## Search over biaxial strain in the (010) plane for a specified density of Ni2Pd (C2/c)

This memo sets out a search for the biaxial strain in the (010) plane giving Ni2Pd (C2/c) a density of 9.79 g/cm³ within 0.02 g/cm³, using PET-OMat-S calculations in UPET 0.3.1. Runs are limited to -1.6, -0.8, 0, +0.8 and +1.6 %, and no intermediate settings are available.

A first calculation at +0.8 % yields 9.89 g/cm³. With the current result too high, the search moves to +1.6 %, because stretching a crystal usually lowers its density. The new value is 9.79 g/cm³. The value falls within tolerance, which concludes the search after two runs.